The question is which of 11 crystals that contain iridium reaches a net spin moment per atom of 0.694 μB, to within 0.040 μB. Each candidate is calculated in turn using PBE in VASP 6.6.1. Values of density of states near the Fermi level from earlier calculations are collected for all candidates in the following table.

| candidate | structure | DOS within 0.2 eV of the Fermi level (states/eV per atom) |
|---|---|---|
| CoIrBi2O6 | P4mm | 0.69 |
| FeNi4Ir2Ge | P4/mmm | 0.83 |
| Ag3Ir | Pmm2 | 0.64 |
| Co3Ir | P-6m2 | 1.18 |
| Ti4CrFe2Ir | R3m | 0.61 |
| Mn3Al3IrSn | P-6m2 | 0.71 |
| Al3CoNiIr | P3m1 | 0.55 |
| CoIr2Ru | C2/m | 1.16 |
| Fe2NiIr | P3m1 | 1.40 |
| Co7Ir3 | P3m1 | 1.18 |
| Co2AgIr | P3m1 | 0.87 |

Among crystals that contain iridium, a higher density of states near the Fermi level has mostly come with a larger net spin moment per atom in earlier results. The search used this to decide which candidate to try.

For the first candidate, Ag3Ir, the result is 0.156 μB. This is too low, so a crystal with a higher density of states near the Fermi level is next: Co2AgIr, whose density of states near the Fermi level is 0.87 states/eV per atom. It gives 0.918 μB. A linear estimate from the last two results points to a density of states near the Fermi level of about 0.80 states/eV per atom. The closest remaining candidate is FeNi4Ir2Ge, with 0.83 states/eV per atom, which gives 0.692 μB. The result matches the target of 0.694 μB within the tolerance, so this crystal is the one sought.